The aim is to find, among 13 crystals of space group Imm2, a crystal whose effective electron mass is 0.248 mₑ, to within 0.030 mₑ. Candidates are calculated one after the other using WC in SIESTA.

From earlier calculations, the candidates have the following values of band gap.

<table>
<tr><th>candidate</th><th>band gap (eV)</th></tr>
<tr><td>MgZn2Se3</td><td>1.692</td></tr>
<tr><td>LaLuAl2O6</td><td>4.314</td></tr>
<tr><td>BaSrPb2O6</td><td>0.303</td></tr>
<tr><td>Ga5As3P2</td><td>0.849</td></tr>
<tr><td>SiGe2SnO8</td><td>1.180</td></tr>
<tr><td>LaScAl2O6</td><td>3.666</td></tr>
<tr><td>Zn5TeSeS3</td><td>1.237</td></tr>
<tr><td>LaYAl2O6</td><td>4.064</td></tr>
<tr><td>Al5Sb4P</td><td>0.710</td></tr>
<tr><td>ZrTi2SnO8</td><td>1.638</td></tr>
<tr><td>Cd3Te2Se</td><td>0.539</td></tr>
<tr><td>HfTi2SnO8</td><td>1.639</td></tr>
<tr><td>Al3Ga2As4P</td><td>1.220</td></tr>
</table>

For crystals of space group Imm2, earlier results point to a simple pattern: the band gap and the effective electron mass tend to rise together. A larger band gap mostly means a larger effective electron mass, and the choice follows from that.

1. The first candidate is LaScAl2O6, and its effective electron mass comes out as 1.579 mₑ.
2. To bring the value down, a crystal with a smaller band gap is needed. Cd3Te2Se, with a band gap of 0.539 eV, gives 0.053 mₑ.
3. Drawing a straight line through the two latest results, the target should lie near a band gap of 0.939 eV. The closest remaining candidate is Ga5As3P2 (0.849 eV), which yields 0.052 mₑ.
4. Ga5As3P2 breaks the rule of thumb, moving away from the target. So the band gap is only a rough guide, and the search goes on from here. To bring the value up, a crystal with a larger band gap is needed. ZrTi2SnO8, with a band gap of 1.638 eV, gives 0.665 mₑ.
5. A linear estimate based on the last two results gives a band gap of about 1.101 eV. Since SiGe2SnO8 is nearest among those left, at 1.180 eV, it is calculated next and gives 0.228 mₑ.

So this is the crystal in question, and the search stops after five runs.